### Search over pressure for a target density in ReB2 (P6_3/mmc)

The question here is at which pressure the density of ReB2 (P6_3/mmc) reaches 12.781 g/cm³, within 0.030 g/cm³. We answer it with calculations using PBEsol in the unnamed code. Keep in mind that runs exist for 0, 4, 8, 12 and 16 GPa only.

The first run, at 8 GPa, gives 13.077 g/cm³. We know that pressure raises the density. With the value too high, the next run uses 0 GPa and gives 12.794 g/cm³. This meets the target within the tolerance. In total the search took two runs.